This section searches 14 crystals that contain germanium for a longitudinal speed of sound of 4.0 km/s within 0.1 km/s. Each candidate is calculated in turn with PBEsol in GPAW 26.7.0.

The table below lists the known mean atomic mass of every candidate.

```
candidate           mean atomic mass (u)
Cu4SiGeTe6 (Cm)                       93
SiGe4Sn (P3m1)                        73
HfGeO4 (F-43m)                        53
Si2Ge (I4_1/amd)                      43
SiGe (Pmma)                           50
Ge4TeSe3 (R3m)                        82
LuIn2Ge (P4/mmm)                     119
Ni3Ge (Cu3Au type)                    62
ZnGeN2 (R-3m)                         42
Fe2CoGe (F-43m)                       61
SiGePb (C2/m)                        103
CaMgGe2O6 (R-3)                       31
Si2Ge2SnC (P3m1)                      55
GeSnTeS (R3m)                         88
```

Among crystals that contain germanium, a higher mean atomic mass mostly goes with a lower longitudinal speed of sound, according to earlier results. The search uses this to pick the next candidate.

Our first calculation, for ZnGeN2, gives a longitudinal speed of sound of 7.1 km/s. This is too high, so we turn to a crystal with a higher mean atomic mass: SiGePb, with 103 u, which gives 3.8 km/s. A linear estimate from the last two results places the target near a mean atomic mass of 99 u. The nearest remaining candidate is Cu4SiGeTe6 (93 u), which yields 3.9 km/s. This crystal is the one the search looks for, so it ends here.